This section describes a search for the strain along [001] under uniaxial stress that brings the band gap of Sr2TiSnO6 (I4/m) to 2.99 eV, within a tolerance of 0.01 eV. All runs used PBEsol in VASP 6.6.1. The setting can take only the values -1.6, -0.8, 0, +0.8 and +1.6 %, and no other values were available for the calculations.

The search begins at 0 %, with a result of 3.05 eV. This is too high, and a single run does not show in which direction to move, so a second run was made at +1.6 %. It gives 2.99 eV. This is within the tolerance of the target, and the search ends here.